Finding the share of Cu replaced by Co that gives AlCu4 (R-3m) a chosen lattice parameter c

Which share of Cu replaced by Co gives AlCu4 (R-3m) a lattice parameter c of 9.9902 Å, within 0.0200 Å? Runs with PBEsol in VASP settle it. The available settings are 0, 12.5, 62.5, 75 and 100 %, and no others can be run.

First run: 0 %, result 10.3137 Å. Starting at the extreme setting left a value that is too high. Every remaining setting lies on one side. The next run uses 62.5 % and gives 10.0932 Å. The last two results, joined by a straight line, hit the target at about 92 %. A run at 100 %, the nearest setting, gives 9.9502 Å. The target lies between the results at 62.5 % and 100 %. The next run, at 75 % between them, gives 9.9938 Å. The result lies within the tolerance, so no further run is needed.